## Finding the biaxial strain in the (0001) plane at which ScAlMgO4 (R3m) has a given minimum direct gap

We want the minimum direct gap of ScAlMgO4 (R3m) to be 4.13 eV, within 0.01 eV. The question is which biaxial strain in the (0001) plane gives this. Calculations with revTPSS in VASP answer it. Structure relaxation was done earlier, with PBE. Only the following settings can be computed: 0, +0.5, +1 and +1.5 %.

We start at 0 %. The result is 4.21 eV.
The first run used a setting at one end of the range, and its value is too high. Only settings on one side remain. The next run uses +0.5 %. It gives 4.17 eV.
By a linear estimate, the target is reached at about +1.00 %. We take +1 %, the nearest setting. The run gives 4.13 eV.
This is within the tolerance, so the search ends.